# Step by step: reaching a chosen mean nearest-neighbour distance in Pd2Si (P-62m) by changing the pressure

At which pressure does the mean nearest-neighbour distance of Pd2Si (P-62m) reach 2.473 Å, within 0.001 Å? We answer this with calculations using PBE in Quantum ESPRESSO 7.5. Runs are available at 0, 2.5, 5 and 7.5 GPa and at no other settings.

The first run, at 0 GPa, gives 2.488 Å. Our current value is too high. Because pressure usually brings the atoms closer together, the next run uses 2.5 GPa, and the result is 2.480 Å.

A straight line through the last two runs reaches the target at about 4.7 GPa. The nearest available setting is 5 GPa, which gives 2.472 Å. This result is close enough to the target, so the search stops after three runs.